### InAs (zinc blende): minimum direct gap against thickness of a film with (110) faces

The task is to determine the thickness of a film with (110) faces that brings the minimum direct gap of InAs (zinc blende) to 0.381 eV, allowing a deviation of 0.020 eV. Each run is an LDA calculation in GPAW 26.7.0. Structural relaxation was carried out separately, with PBE, prior to these calculations. Consider only 6.6, 8.8, 10.9 and 13.1 Å, since runs at any other setting are not possible here.

The first run, at 10.9 Å, gives 0.454 eV. Since the value is too high and one run does not fix the direction, a second point is taken at 13.1 Å. It gives 0.372 eV. This meets the target of 0.381 eV within the tolerance. The search ends after two runs.